# Progress report: biaxial strain in the (110) plane and the mean nearest-neighbour distance of Mg2CdHg2Te5 (I-4m2)

The aim of this search is the biaxial strain in the (110) plane that brings the mean nearest-neighbour distance of Mg2CdHg2Te5 (I-4m2) to 2.756 Å within 0.002 Å. All runs use LDA in VASP 6.6.1. My runs are restricted to -3, -1.5, 0, +1.5 and +3 %.

At 0 % I get 2.774 Å. The value so far was too high. Since stretching a crystal usually moves its atoms apart, I moved to −1.5 %, on the side this points to, and obtained 2.765 Å. Drawing a straight line through the last two results, I estimate the target at roughly −3.0 %. I ran the closest available setting, −3 %, and got 2.757 Å. This result lies within the tolerance, and I ended the search at this point.